For TaNbW2 (P2/m), the biaxial strain in the (001) plane is sought at which the volume per atom comes to 16.985 Å³ (within 0.010 Å³). Calculations with PET-OMat-S in UPET 0.3.1 were used for this. Only a fixed set of settings can be used for the runs, namely -2.4, -1.6, -0.8 and 0 %.

Starting at 0 %, the result is 17.080 Å³. The value so far is too high. Since stretching a crystal usually gives it more volume, the next run uses -0.8 %, which gives 16.981 Å³. The result is close enough to the target of 16.985 Å³, and two runs were needed in total. An interpolation between the calculated points places exactly 16.985 Å³ at roughly -0.768 %.